At what number of layers is the electron affinity of PbI2 (P6_3mc) equal to 3.672 eV, within 0.004 eV? We settle this with HSE06@PBE calculations in GPAW 26.7.0. Before these calculations, the crystal structures were relaxed with a different method, r2SCAN+D3(BJ). Only the settings 1, 2, 3 and 4 layers can actually be computed here.

Starting at 1 layer, we obtain 3.598 eV.

We started at the edge of the range and landed too low. From here the search can only go one way, so we try 3 layers. This gives 3.672 eV. This is within the tolerance, and no further runs are needed.